Reaching a target phonon-limited electron mobility at 300 K for ZnTe (zinc blende) by adjusting the biaxial strain in the (001) plane

In this example we search for a value of the biaxial strain in the (001) plane. At that value, the phonon-limited electron mobility at 300 K of ZnTe (zinc blende) should be 1417.7 cm²/(V s), give or take 3.0 cm²/(V s). We use PBEsol in Quantum ESPRESSO 7.5 for every run. The mobility also draws on other calculations: HSE06 bands from VASP, and GGA electron–phonon couplings from Quantum ESPRESSO. Keep in mind that only a few settings are available. They are -0.8, 0, +0.8 and +1.6 %.

We begin at 0 %. The first run gives 1432.0 cm²/(V s).

The result is above the target. We do not yet know the direction to move. We try −0.8 % and get 1448.0 cm²/(V s).

Draw a straight line through the last two runs. It reaches the target at about +0.71 %. The nearest available setting is +0.8 %, which gives 1418.9 cm²/(V s).

This value lies within the tolerance. The search ends after three runs.